The question is which pressure brings the mean nearest-neighbour distance of ZrHf2TiO8 (Cm) to 2.002 Å, within 0.001 Å. Each run uses PBEsol in Quantum ESPRESSO. The search is limited to runs at 0, 2, 4 and 8 GPa.

Starting at 8 GPa gives 1.979 Å.

So far the result is too low, and pressure usually brings the atoms closer together. The search therefore moves to 2 GPa: 1.996 Å.

On a straight line through the last two points, the target lies at about −0.1 GPa. A run at the nearest setting, 0 GPa, gives 2.003 Å.

The run at 0 GPa lands within tolerance: 2.003 Å. Total: three runs.